At which biaxial strain in the (001) plane does the maximum zone-centre phonon frequency without LO shift of BeGa2O4 (P2_1/m) reach 814.14 cm⁻¹, within 0.80 cm⁻¹? We answer this with PET-OMat-S+D3(BJ) calculations in UPET. The workflow accepts only 0, +1.2, +2.4 and +3.6 % as settings, so the answer has to come from this list.

Starting at 0 %, we obtain 830.80 cm⁻¹. Our first run sits at an extreme setting, and its value comes out too high. Only settings on one side remain, so we try +2.4 % next, which gives 819.43 cm⁻¹. A straight line through the last two runs reaches the target at about +3.5 %. The nearest available setting is +3.6 %, which gives 814.29 cm⁻¹. With this result inside the tolerance, the search is complete.